For W2Se3S (P2/m), we ask which biaxial strain in the (001) plane gives a volume per atom of 19.631 Å³, with a tolerance of 0.040 Å³, and answer it with MACE-MPA-0+D3(BJ) runs in MACE 0.3.16. Runs can be performed at -1, 0, +1 and +2 %, but not at any intermediate setting.

The first calculation, at 0 %, yields 19.729 Å³. The result so far is too high. Since stretching a crystal usually gives it more volume, we move to -1 %, which gives 19.636 Å³. That result meets the target of 19.631 Å³ within the tolerance, and we stop after two runs.